### Finding the strain along [100] under uniaxial stress at which CrPb2O5 (C2/m) reaches a given volume per atom

Using PBEsol in the unnamed plane-wave code, we search for the strain along [100] under uniaxial stress at which the volume per atom of CrPb2O5 (C2/m) lies within 0.008 Å³ of 15.988 Å³. We are restricted to the settings -0.8, 0, +0.8 and +1.6 %, and no other runs can be performed.

We begin at +0.8 % and obtain 16.050 Å³.

At this stage the value is too high. It is known that stretching a crystal usually gives it more volume, and so the setting -0.8 % should bring the value closer to the target. The run gives 15.962 Å³.

The straight line through the two latest runs meets the target at about -0.33 %. Taking the nearest available setting, 0 %, we find 16.004 Å³.

The search therefore ends without a setting that satisfies the tolerance. Between the neighbouring settings -0.8 % and 0 % the result passes through the target of 15.988 Å³, but neither run lands close enough to it. The best we can offer is 0 %, with 16.004 Å³. Interpolating linearly between the two results, we would expect to reach the target at about -0.30 %.